## How to tune the lattice parameter a of GaN (wurtzite) through the share of Ga replaced by Al

At which share of Ga replaced by Al does the lattice parameter a of GaN (wurtzite) reach 3.1970 Å? We allow a tolerance of 0.0040 Å and find the answer with WC calculations in SIESTA 5.4.2. It helps to know from the start that runs are possible only at 0, 33.3, 50, 83.3 and 100 % and at no setting in between.

We begin at 33.3 %. This first run gives 3.1676 Å. The result is lower than we want, but one run cannot tell us the direction to take. We therefore make a second run at 83.3 %, which gives 3.1319 Å.

The last step went the wrong way, so the next run is at 0 %, on the other side. It gives 3.1955 Å. This is within the tolerance, so we stop. In total the search needed three runs.